## Finding the share of Sb replaced by As that gives ScSb (rock salt) a chosen lattice parameter a

Calculations with PET-OMAD-S in UPET are used to find the share of Sb replaced by As at which ScSb (rock salt) has a lattice parameter a of 5.804 Å. A deviation of up to 0.020 Å is accepted. The search is limited to the settings 0, 25, 50, 75 and 100 %, since runs are possible there and nowhere else.

The first run, at 25 %, gives 5.718 Å.

The value lies below the target. Since the direction is not yet known, a second run follows at 0 %. It gives 5.803 Å. This result is close enough to the target, so no further run is needed.